I searched for the biaxial strain in the (001) plane at which the in-plane stress of GaSb (zinc blende) is −1.7 GPa, give or take 0.2 GPa, using PBE+SOC in VASP. Runs are possible at -2, -1, +1 and +2 % and at no setting in between.

At +1 %, the first result was 0.7 GPa. With the current value too high, and given that more stretching needs more tensile stress, the sensible next step was −1 %. It produced −0.8 GPa. The last two runs, joined by a straight line, point to roughly −2.2 %. I used −2 %, the closest available, and it gave −1.6 GPa. This lands close enough to the target of −1.7 GPa, and the search ended after three runs.

For reference, here are all of these runs in a table, in the order they were done.

```
strain (%)  in-plane stress (GPa)
1                             0.7
−1                           −0.8
−2                           −1.6
```